The task is to find, among 11 crystals that contain phosphorus, a crystal whose minimum optical phonon frequency is 115.49 cm⁻¹, within 4.00 cm⁻¹. Each candidate is calculated in turn with LDA as implemented in GPAW. For each candidate, the bulk modulus from earlier calculations is given in the table below.

```
candidate  structure  bulk modulus (GPa)
Al3AsP2         Imm2               85.34
GaBP2           P3m1              117.39
BPSe4            I-4               34.73
In3As2P           C2               64.26
Al2BAs2P       I-4m2               96.59
Al2GaAs2P      I-4m2               80.78
ZrPI            P3m1               35.25
In3AsP2         Imm2               68.61
B2PN             R3m              234.31
GaAlP2         P-4m2               91.18
TaP           I4_1md              227.82
```

Earlier results for crystals that contain phosphorus show that those with a higher bulk modulus mostly have a higher minimum optical phonon frequency. This tendency guides the choice among the candidates. The first candidate is Al3AsP2, with a minimum optical phonon frequency of 107.48 cm⁻¹. The value falls short of the target, so we turn to a higher bulk modulus and calculate GaAlP2 (91.18 GPa), which yields 117.65 cm⁻¹. This crystal is therefore the one that was sought, and the search ends after two runs.